At which pressure does NbCo2 (P6_3/mmc) attain a lattice parameter a of 4.60 Å, within a tolerance of 0.01 Å? Calculations with PBEsol in GPAW 26.7.0 are used to answer this. Runs can be carried out at 0, 5, 10 and 20 GPa only.

At 5 GPa, the starting point, the calculation returns 4.68 Å. The present value is too high. As pressure usually shortens the lattice parameters, the appropriate next setting is 10 GPa. The calculation at this setting gives 4.65 Å. Fitting a straight line to the two most recent runs gives an estimate of about 18.3 GPa. The nearest setting that can be used is 20 GPa, where the result is 4.60 Å. The result matches the target within the tolerance, and the workflow stops after three runs.